Density as a selection criterion within crystals of space group C2/m

We searched 11 crystals of space group C2/m for one with a density of 6.72 g/cm³, to within 0.30 g/cm³. Candidates were calculated one after the other with MACE-MPA-0 in MACE 0.3.16. The mean atomic mass of every candidate is known in advance and is listed below.

```
candidate	mean atomic mass (u)
Sr4ScNbS8	53.20
ScGaIn4N6	54.83
Ba2LaNbO6	60.25
Co4NiPt2	97.80
ZrHfGe2O8	45.25
Zr3Si2O10	32.66
Ir6Ru	179.20
Ti2Ta3C5	69.86
Sn2SeS	87.11
Sr2HfTaO6	63.07
YInCu2O4	49.35
```

Among crystals of space group C2/m, a higher mean atomic mass mostly goes with a higher density, according to earlier results. This guides which candidate to try next.

Starting with Ti2Ta3C5, we obtain a density of 10.77 g/cm³. This is above the target, so we turned to ZrHfGe2O8, whose mean atomic mass of 45.25 u is lower. Its result is 6.61 g/cm³. This crystal therefore meets the requirement, and no further candidates need to be calculated.